We want to find the biaxial strain in the (0001) plane that brings the strain normal to the plane of PdS (NiAs type) to -2.013 %, with a tolerance of 0.200 %, using LDA calculations in SIESTA 5.4.2. Only the settings -2, -1, +1 and +2 % are open to calculation, so the search proceeds over this list alone.

At -2 %, the starting point, the result is 2.520 %.

At this stage the value is too high. It is known that a crystal that is stretched in a plane usually gets thinner across it, and so the setting -1 % should bring the value closer to the target. The run gives 1.182 %.

If the last two results are joined by a straight line, the target falls at about +1.4 %. We calculate at +1 %, the available setting nearest to it, and get -1.112 %.

A linear estimate from the last two points puts the target at roughly +1.8 %, so the next run is at +2 %, the nearest setting we can use. It yields -2.082 %.

The result lies within the tolerance, and the search for -2.013 % is complete after four runs.